Screening crystals that contain carbon by minimum direct gap

The goal is a minimum direct gap of 5.05 eV, within 0.10 eV. There are 8 crystals that contain carbon to choose from, and each is calculated with PBEsol0 in VASP only when needed. Structures were not relaxed with the method used here but earlier, with PBEsol. The following table gives the mean atomic mass, which is known in advance for all candidates:

```
candidate,structure,mean atomic mass (u)
TiSiC2,P-4m2,24.99
GeSiC2,P-4m2,31.18
Sr6SeCN2,P4/mmm,64.47
TiSiC2,P3m1,24.99
Si3GeSnC3,C2,38.95
SiC,P6_3mc,20.05
SiC,P3m1,20.05
Sr6TeCN2,P4/mmm,69.33
```

To pick the next candidate, we use a trend seen in earlier results for crystals that contain carbon: a higher mean atomic mass mostly comes with a smaller minimum direct gap.

1. The search begins with Sr6SeCN2, whose minimum direct gap is 1.12 eV.
2. With the value below the target, SiC (P6_3mc) is chosen for its lower mean atomic mass of 20.05 u. It yields 5.10 eV.

That is within the tolerance, so this crystal is the answer, found after two runs.